Screening crystals of space group C222_1 that contain carbon for a specified formation energy

Among 8 crystals of space group C222_1 that contain carbon, a formation energy of 1.189 eV/atom (tolerance 0.040 eV/atom) is sought. Each candidate is calculated in turn with PBE using GPAW. For all candidates, the mean atomic mass is known beforehand:

```
candidate,mean atomic mass (u)
Si3GeC2,30.15
SiCO4,17.35
SnPb3C2,127.39
Si3GeSnC5,33.56
TiTaSiC3,48.82
GeSn3C2,75.46
GePb3C2,119.71
Si2C,22.73
```

Among crystals of space group C222_1 that contain carbon, a higher mean atomic mass mostly goes with a higher formation energy, according to earlier results. The search uses this. Starting with Si3GeSnC5 gives a formation energy of 0.146 eV/atom. This is too low, so the next candidate has a higher mean atomic mass: GeSn3C2, with 75.46 u. It gives 0.680 eV/atom. Linear estimate: mean atomic mass about 115.40 u. Nearest remaining candidate: GePb3C2, at 119.71 u. Result: 1.120 eV/atom. A straight line through the last two results puts the target at a mean atomic mass of about 126.65 u. Of the remaining candidates, SnPb3C2 comes nearest, with 127.39 u. It gives 1.175 eV/atom. This crystal meets the criterion, so no further candidates are checked.